Finding a crystal with a given density of states near the Fermi level among crystals of three elements

Which of 8 crystals of three elements has a density of states near the Fermi level of 0.33 states/eV per atom, to within 0.03 states/eV per atom? Calculations with PBEsol in Quantum ESPRESSO, one candidate at a time, answer this. Structures were not relaxed in these runs but taken from a prior relaxation with PBE+D3(BJ). Below, each candidate is listed with its known mean atomic mass.

```
candidate	structure	mean atomic mass (u)
LiTi3O6	P-3m1	24.7
B3SbN4	Pmm2	26.3
ReTeSe	P-6m2	130.9
TaMoS4	P-6m2	67.5
LiTi3S6	P-3m1	34.3
NbFeSe4	Cm	77.4
NbTeS	R3m	84.2
TiSeS	P3m1	53.0
```

Earlier results for crystals of three elements show that those with a higher mean atomic mass mostly have a higher density of states near the Fermi level, which guides the choice. The first candidate is B3SbN4, and its density of states near the Fermi level comes out as 0.22 states/eV per atom. The value falls short of the target, which points to a higher mean atomic mass. The next candidate is LiTi3S6, with 34.3 u, giving 0.36 states/eV per atom. That matches the target of 0.33 states/eV per atom, and the search stops after two runs.